## Identifying a crystal among crystals that contain arsenic with a required bulk modulus

This brief records a search among 10 crystals that contain arsenic for a bulk modulus of 62 GPa (tolerance 1 GPa). Each candidate is calculated in turn with CP2K 2026.2 at the LDA level. Values of the mean nearest-neighbour distance, known from earlier calculations, are listed for all candidates below.

\begin{tabular}{lrr}
\hline
candidate & structure & mean nearest-neighbour distance (Å) \\
\hline
AlAs & zinc blende & 2.4384 \\
AlGa4As5 & I-4 & 2.4347 \\
B3SbAs2 & I-4m2 & 2.0965 \\
Ga2SbAs & P-4m2 & 2.5044 \\
YScAs2 & P4/mmm & 2.7680 \\
Al3GaSb2As2 & Pm & 2.4913 \\
In2SbAs & P-4m2 & 2.6816 \\
Al3Ga3SbAs5 & P3m1 & 2.4484 \\
Al4Sb3As & R3m & 2.5628 \\
InBAsP & P3m1 & 2.1339 \\
\hline
\end{tabular}

In earlier results for crystals that contain arsenic, the mean nearest-neighbour distance and the bulk modulus mostly move in opposite directions, so that a larger mean nearest-neighbour distance tends to accompany a lower bulk modulus. This informs the choice of candidate.

For the first candidate, AlGa4As5, the bulk modulus comes out as 74 GPa.

Since the value exceeds the target, the next candidate has a larger mean nearest-neighbour distance. This is Al4Sb3As (2.5628 Å), which yields 60 GPa.

On a linear estimate from the last two results, a mean nearest-neighbour distance of roughly 2.5445 Å is required. The nearest remaining candidate is Ga2SbAs, at 2.5044 Å, which yields 63 GPa.

With this result inside the tolerance, the crystal is identified and the search stops.